Calculations at the PBEsol+SOC level in VASP 6.6.1 are used here to find, one by one, which of 11 crystals that contain sulfur has a band gap of 3.23 eV, within 0.10 eV. All structures come from an earlier relaxation with PBE.

The mean atomic mass is already known for each candidate and is listed below.

```
candidate	structure	mean atomic mass (u)
Hg2SeS	P3m1	128.1
Mg2SeS	P3m1	39.9
GeSnS2	P4/mmm	63.9
GeS2	I-42d	45.6
Cd2SeS	P3m1	84.0
SnS2	I-42d	60.9
HgPb2TeS2	I4mm	134.5
ZnPb2TeS2	I4mm	111.9
Pb2SeS	P3m1	131.4
SiS2	I-42d	30.7
Zn2SeS	P3m1	60.4
```

Guiding the choice is a rule from earlier results for crystals that contain sulfur: as mean atomic mass rises, band gap mostly falls. A first calculation on Zn2SeS yields 1.17 eV. Since the result is too low, SiS2 is chosen next for its lower mean atomic mass of 30.7 u, and it gives 3.18 eV. The search is complete after two runs, since this crystal meets the target.